Picking one of the films that contain tin by its surface energy

Our task is to find a crystal. It should have a surface energy of 1.562 J/m², within 0.050 J/m². The candidates are 10 films that contain tin, and we calculate them one by one with MACE-MPA-0 in MACE. Here is a table of the mean nearest-neighbour distance for all candidates. The values come from earlier calculations.

```
candidate        crystal structure    film  mean nearest-neighbour distance (Å)
Sn3Te2S(10-10)               P-3m1   7.5 Å                                 2.88
Sn3Te2Se(11-20)              P-3m1   8.7 Å                                 2.90
CdSnSe2(110)                P4/mmm   5.8 Å                                 2.77
Sr2SnBiP2(110)                P4mm  12.6 Å                                 2.71
ZnSn2O5(001)                  Cmcm  15.6 Å                                 2.02
CaSnO3(11-20)                  R-3   8.3 Å                                 2.10
SnSO(001)                    P2_13   8.6 Å                                 2.16
PdSn(100)                     Pnma   6.2 Å                                 2.69
SnSb(100)                    I-4m2   8.9 Å                                 3.00
SnO2(100)                     Pbcn   9.6 Å                                 2.04
```

Earlier results for films that contain tin show a trend. Those with a larger mean nearest-neighbour distance mostly have a lower surface energy. We use this to guide our choice. The first candidate is SnSb(100). Its surface energy comes out as 0.314 J/m². The result is below what we want. We turn to SnO2(100), which has a smaller mean nearest-neighbour distance of 2.04 Å. Its calculation gives 1.583 J/m². This is the crystal we were looking for. The search stops here.